# Selection of crystals of space group Pm that contain nitrogen by transverse speed of sound

This memo describes a search among 14 crystals of space group Pm that contain nitrogen for one with a transverse speed of sound of 3.784 km/s, within 0.070 km/s. Candidates are calculated one by one with PET-OMAD-S in UPET. The mean atomic masses of the candidates are known beforehand and are tabulated below.

| candidate | mean atomic mass (u) |
|---|---|
| SiGeSnN4 | 39.35 |
| BaSr3Br2N2 | 73.50 |
| ZnAl2SnN4 | 36.76 |
| Y2Al3Ga3N8 | 36.25 |
| Si3GeSn2N8 | 36.17 |
| SiGe4SnN8 | 39.24 |
| Al2Ga2P3N | 37.54 |
| AlIn3N4 | 53.43 |
| HfSi3Ge2N8 | 37.15 |
| ZnGa2SnN4 | 47.45 |
| HfSiGeN4 | 47.89 |
| ZnIn2SnN4 | 58.72 |
| GaIn3As3N | 81.62 |
| Sr3CaBr2N2 | 61.34 |

For crystals of space group Pm that contain nitrogen, earlier results indicate that the transverse speed of sound is mostly lower where the mean atomic mass is higher. This trend is used to select the next candidate.

A first calculation, for AlIn3N4, gives 3.162 km/s. The result lies below the target, so SiGeSnN4 is taken next because of its lower mean atomic mass of 39.35 u. It gives 3.300 km/s. To raise the result, the next crystal has a lower mean atomic mass: Si3GeSn2N8, at 36.17 u. Its calculation gives 3.747 km/s. This crystal meets the target of 3.784 km/s within the tolerance and is the one sought.